## Worked example: which of the crystals that contain arsenic has the wanted density

Our target is a density of 8.2 g/cm³, with a tolerance of 0.2 g/cm³. The candidates are 16 crystals that contain arsenic. We compute their densities one by one with PBE in CP2K 2026.2. The following table lists the mean atomic mass of each candidate, which is known beforehand.

```
candidate,structure,mean atomic mass (u)
Sc2TaVAl2As2,Pm,65.7
Li3As,P6/mmm,23.9
AlIn2As2N,Cm,70.1
AlGa2As2P,Imm2,57.9
TaAsS4,Cmmm,64.0
SnAs,rock salt,96.8
CaAs2O6,P-31m,31.8
LuYBiAs,R3m,136.9
Al2GaAsP2,I-4m2,43.4
In4BiAsP2,R3m,100.6
GaIr2As,P-6m2,132.3
Al2AsP,P-4m2,40.0
AlBAs2,R3m,46.9
InB5As6,Pm,51.5
AlGa3As2P2,Cm,56.0
K4NiPdAs4,C2/m,62.1
```

Earlier results give us a guide for crystals that contain arsenic. The mean atomic mass and the density mostly rise together in them. So a higher mean atomic mass points to a higher density.

First we take Al2GaAsP2. Its density is 3.3 g/cm³.

This is too low. So we choose a crystal with a higher mean atomic mass: In4BiAsP2, with 100.6 u. It gives 5.4 g/cm³.

The last result lies below the target. We pick LuYBiAs, since its mean atomic mass of 136.9 u is higher. Its result is 8.3 g/cm³.

That is close enough to 8.2 g/cm³. This crystal is our answer.